**Biaxial strain in the (001) plane as a control parameter for the band gap of ZrHfO4 (Pc)**

The biaxial strain in the (001) plane at which the band gap of ZrHfO4 (Pc) reaches 4.60 eV, within 0.01 eV, was determined from MN15-L calculations performed with VASP. The crystal structures had been relaxed beforehand with r2SCAN. The available settings are restricted to -1, -0.5, 0, +0.5 and +1 %.

At 0 %, a value of 4.70 eV was obtained. The value was too high. To establish the direction of the change, a further run was carried out at +0.5 %, which gave 4.65 eV.

A linear estimate from the previous two runs suggests +1.00 %. Accordingly, +1 % was chosen as the nearest available setting, yielding 4.60 eV. With this value, the target is reproduced within the tolerance, and the search was terminated.